## Screening crystals of space group Pm-3m that contain bromine for a chosen formation energy

Target: a formation energy of -2.169 eV/atom, with a tolerance of 0.070 eV/atom, from a pool of 11 crystals of space group Pm-3m that contain bromine. We calculate candidates one by one with r2SCAN in VASP 6.6.1.

The table shows the volume per atom of every candidate, taken from earlier calculations.

<table>
<tr><th>candidate</th><th>volume per atom (Å³)</th></tr>
<tr><td>La3GaBr3</td><td>33.01</td></tr>
<tr><td>CuAg3Br4</td><td>23.10</td></tr>
<tr><td>Sr3AsBr3</td><td>34.99</td></tr>
<tr><td>Na4Br3Cl</td><td>25.16</td></tr>
<tr><td>Li4Br3Cl</td><td>19.37</td></tr>
<tr><td>Li4I3Br</td><td>25.41</td></tr>
<tr><td>Ba3CaBr8</td><td>36.33</td></tr>
<tr><td>Ca3AsBr3</td><td>29.77</td></tr>
<tr><td>Li4IBr3</td><td>22.19</td></tr>
<tr><td>Ag4Br3Cl</td><td>23.49</td></tr>
<tr><td>Cu4Br3Cl</td><td>18.51</td></tr>
</table>

In earlier results for crystals of space group Pm-3m that contain bromine, the formation energy was mostly lower where the volume per atom was larger. This tells us which candidate to try next.

The first calculation, for CuAg3Br4, gives a formation energy of -0.446 eV/atom. Too high. We move to a larger volume per atom and take Sr3AsBr3, with 34.99 Å³, which gives -2.192 eV/atom. That matches the target -2.169 eV/atom within the tolerance, so this is the crystal we wanted.